This section identifies a crystal among 11 crystals of space group P4/mmm that contain oxygen whose elastic constant C11 equals 318 GPa within 2 GPa. Each candidate is calculated in turn with PBE in VASP.

Earlier calculations give the following values of formation energy for the candidates.

```
candidate,formation energy (eV/atom)
Ba2ZrNbO6,-3.06
TiPbSO2,-1.73
Ca2NbAlO6,-2.94
NaLaTi2O6,-3.06
Ba2ZnHgO4,-1.77
Ca2ZrHfO6,-3.21
Zr2SnPbO6,-2.40
KLaSn2O6,-2.11
KLaHf2O6,-3.31
LiLaTi2O6,-3.03
Ba2NbAlO6,-2.88
```

The choice of candidates follows a trend seen in earlier results for crystals of space group P4/mmm that contain oxygen. In these, a higher formation energy usually comes with a lower elastic constant C11.

For Ca2ZrHfO6, the first candidate, the calculation gives 273 GPa. To bring the value up, we move to KLaHf2O6, which has a lower formation energy (-3.31 eV/atom). Its result is 317 GPa. This makes it the crystal sought, and the search stops here.